MnNiTeSe (P3m1): setting the lattice parameter a through the choice of share of Te replaced by P

The aim was a lattice parameter a of 3.86 Å for MnNiTeSe (P3m1), to within 0.01 Å, by adjusting the share of Te replaced by P. The calculations used CHGNet 0.3.0 in the chgnet package. It should be said that the calculations are restricted to 0, 11.11, 16.67 and 25 %.

At 0 %, the calculation gives 3.90 Å. Since the starting point was an extreme setting and the result was too high, the search can only move in one direction. The next candidate is 11.11 %, and it yields 3.88 Å. A straight line through the last two runs reaches the target at about 22.2 %. The nearest available setting is 25 %, which gave 3.84 Å. Linearly, the target would be reached at about 18.1 %. The nearest setting available is 16.67 %, and it yields 3.86 Å. This meets the target within the tolerance. The search is complete after four runs.